The question was at which biaxial strain in the (001) plane the strain normal to the plane of YSc4N5 (C2/m) reached 1.01 %, within 0.10 %. We answered it with PBEsol calculations in VASP 6.6.1. We could run the calculations at -2, -1, +1 and +2 % and at no other settings.

The first run was at -1 %. It gave 0.52 %. We had a value that was too low. The physics was clear: a crystal that is stretched in a plane usually gets thinner across it. So -2 % came next. Its result was 1.07 %.

The result was close enough to the target of 1.01 %. The search ended after two runs. By interpolation, exactly 1.01 % corresponded to about -1.89 %.